I search for the strain along [110] under uniaxial stress that brings the band gap of C (diamond) to 5.87 eV ± 0.01 eV, calculating with PBE0@PBE in GPAW 26.7.0. Before these calculations, all structures were relaxed with r2SCAN. I can run calculations only at the following settings: -1.5, -1, -0.5 and 0 %.

Run one, at 0 %: 5.91 eV. My first run used the setting at one end of the range, and its result came out too high. That leaves only settings on one side, so I ran −1 % next, which gives 5.84 eV. Drawing a straight line through the last two results puts the target near −0.57 %. At −0.5 %, the nearest setting, I obtain 5.88 eV. That is within the tolerance, so the search ends here.